### Determination of the share of Se replaced by S that yields a prescribed Young's modulus in Zn2TeSe (P3m1)

The aim is a Young's modulus of 90.0 GPa for Zn2TeSe (P3m1), with a tolerance of 0.5 GPa. The required share of Se replaced by S is located by a series of Stillinger-Weber calculations in LAMMPS. The settings considered here are restricted to 0, 33.3, 66.7 and 100 %.

An initial run is made at 100 % and results in 97.0 GPa.

Since the result at the outermost setting already exceeded the target, only settings on one side were left. The calculation was then repeated with 33.3 %, which gave 90.0 GPa. The search ends at 33.3 %, which gives 90.0 GPa and satisfies the target, after two runs.